At what biaxial strain in the (001) plane does the minimum direct gap of TiSiO4 (P2) reach 3.73 eV, within 0.01 eV? Calculations with PBE in VASP answer this question. Only the settings 0, +1.2, +2.4 and +3.6 % can be computed.

At 0 %, the calculation yields 3.85 eV.

The opening run sat at one end of the range of settings. Its value is too high. This leaves only the settings on one side. The search continues with +1.2 %, which yields 3.77 eV.

The value moved toward the target without reaching it. We therefore go on to +3.6 %, which yields 3.62 eV.

By a linear estimate, the target lies at about +1.8 %. The closest setting we can use is +2.4 %, which gives 3.70 eV.

Between the neighbouring settings +1.2 % and +2.4 %, the result passes the target of 3.73 eV. Neither setting comes within the tolerance. The closest value belongs to +2.4 % and is 3.70 eV. An estimate by straight-line interpolation gives about +1.9 % for the target.